Question: for which biaxial strain in the (100) plane is the volume per atom of Fe2Co3Pt (Cmmm) equal to 12.20 Å³, within 0.03 Å³? I settle it with calculations at the PET-OMat-S level in UPET. For the calculations, I am limited to -1.6, -0.8, 0, +0.8 and +1.6 %.

A first run at −0.8 % yields 12.05 Å³. 0 % is the next setting I try, because the value is too low and stretching a crystal usually gives it more volume. It yields 12.19 Å³. With this I have met the target of 12.20 Å³ after two runs.